## Finding the biaxial strain in the (0001) plane that gives WN (WC type) the mean nearest-neighbour distance we want

At what biaxial strain in the (0001) plane does the mean nearest-neighbour distance of WN (WC type) reach 2.1917 Å, to within 0.0007 Å? In this example we answer that question with PET-MAD-S 1.6 calculations in UPET. Runs are possible at -1, 0, +1 and +2 %, and at no other settings in between or beyond these.

Starting at 0 %, we obtain 2.1872 Å. So far the value is too low. Since stretching a crystal usually moves its atoms apart, the next setting to try is +1 %, which gives 2.1918 Å. This is within the tolerance, so the search ends here. Interpolating between the runs we have made, exactly 2.1917 Å corresponds to about +0.98 %.